## Density across crystals of four elements: search for a target value

I wanted to find which of 10 crystals of four elements has a density of 6.36 g/cm³, within 0.10 g/cm³, calculating the density for one candidate at a time with PBEsol in VASP 6.6.1.

I list the candidates with their mean atomic mass, which was available before the search.

```
candidate     structure  mean atomic mass (u)
BeCdSeS            P3m1                 58.11
RbY2AgF8         P2_1/m                 43.59
Al4AsP2N            R3m                 32.35
Cd10Te3Se5S2         Pm                 98.29
LiLaSn2O6        P4/mmm                 47.93
ZrTaAlC           P-6m2                 77.79
Cs2SiCl2F4       I4/mmm                 48.98
ScAl6GaN8            Pm                 24.29
ZnPCN              Fdd2                 30.59
Al3B3AsN5            Cm                 21.53
```

To choose among the candidates, I rely on earlier results for crystals of four elements, which show that those with a higher mean atomic mass mostly have a higher density.

Starting candidate: Cs2SiCl2F4, result 3.63 g/cm³. The result is below the target. Next came ZrTaAlC, with a higher mean atomic mass of 77.79 u, which gave 8.40 g/cm³. By a linear estimate from the last two results, the target corresponds to a mean atomic mass near 65.47 u. The closest candidate left is BeCdSeS, at 58.11 u. It gave 4.70 g/cm³. I stopped after three runs without finding the crystal. Given the search rule and my results, its mean atomic mass should lie between 58.11 u and 77.79 u, and every untried candidate falls outside that range. The best I reached was 4.70 g/cm³ for BeCdSeS.